Search for a target volume per atom among crystals that contain platinum

Which of 12 crystals that contain platinum has a volume per atom of 26.993 Å³, to within 0.100 Å³? The volume per atom is obtained candidate by candidate from PBEsol calculations in VASP 6.6.1. The candidates and their previously known mean atomic mass are as follows.

```
candidate          mean atomic mass (u)
CrNiPdPt (P2/m)                     103
Sr2NiPtO6 (P-3m1)                    53
PtRh7 (Fmm2)                        114
HfPtSi2 (Pmmm)                      107
Ni6PtIrSi8 (Pm)                      60
Pt6Si2Ge (Fmmm)                     144
CoPt2IrSi8 (R3m)                     72
Ni2Pt (P2/m)                        104
FeCoPt6 (I4/mmm)                    161
PtPb4 (Ccce)                        205
Fe6CoNi2Pt (P4mm)                    71
V6FePt (Pm-3)                        70
```

In earlier work on crystals that contain platinum, crystals with a higher mean atomic mass were mostly found to have a larger volume per atom. The search uses this tendency to select candidates. The search begins with FeCoPt6, whose volume per atom comes out as 14.166 Å³. The value lies below the target. The search therefore moves to PtPb4, with a higher mean atomic mass of 205 u, and obtains 26.996 Å³. This crystal thus meets the target of 26.993 Å³ within the tolerance and ends the search after two runs.